The question is this. At which pressure does the lattice parameter a of Nb3Ru4Mo (Pmmm) reach 2.9389 Å, within 0.0030 Å? Calculations with r2SCAN in VASP will answer it. Calculations are available only at the following settings: 0, 5, 10 and 20 GPa.

The first run, at 5 GPa, gives 2.9569 Å. The current value is too high. We recall that pressure usually shortens the lattice parameters. This points to 10 GPa as the next setting, and the calculation gives 2.9390 Å. This lies within the tolerance of the target, so the search ends.